### Finding a given density among crystals that contain nitrogen

Task: find which of 15 crystals that contain nitrogen has a density of 6.873 g/cm³, within 0.400 g/cm³. Density calculated one candidate at a time with BLYP in VASP 6.6.1.

Table of candidates with mean atomic mass, known in advance:

```json
[
  {"candidate": "Ca2MgN2", "structure": "C2/m", "mean atomic mass (u)": 26.49},
  {"candidate": "HfN", "structure": "zinc blende", "mean atomic mass (u)": 96.25},
  {"candidate": "BN", "structure": "wurtzite", "mean atomic mass (u)": 12.41},
  {"candidate": "PbHNO4", "structure": "P1", "mean atomic mass (u)": 40.89},
  {"candidate": "PbHNO4", "structure": "P2_1/m", "mean atomic mass (u)": 40.89},
  {"candidate": "ZrN", "structure": "rock salt", "mean atomic mass (u)": 52.62},
  {"candidate": "Ta3N", "structure": "P-3m1", "mean atomic mass (u)": 139.21},
  {"candidate": "GaN", "structure": "zinc blende", "mean atomic mass (u)": 41.87},
  {"candidate": "Li2RuN2", "structure": "P-3m1", "mean atomic mass (u)": 28.59},
  {"candidate": "TaN", "structure": "P-62m", "mean atomic mass (u)": 97.48},
  {"candidate": "GaN", "structure": "rock salt", "mean atomic mass (u)": 41.87},
  {"candidate": "TaN", "structure": "NiAs type", "mean atomic mass (u)": 97.48},
  {"candidate": "BN", "structure": "zinc blende", "mean atomic mass (u)": 12.41},
  {"candidate": "Si3N4", "structure": "P-43m", "mean atomic mass (u)": 20.04},
  {"candidate": "TaN", "structure": "rock salt", "mean atomic mass (u)": 97.48}
]
```

Previous results for crystals that contain nitrogen: higher mean atomic mass, mostly higher density. Used to order the candidates. Run 1, Si3N4: density 3.231 g/cm³. This is too low, so the next candidate has a higher mean atomic mass: ZrN, with 52.62 u. It gives 6.951 g/cm³. This is the crystal sought. Search closed.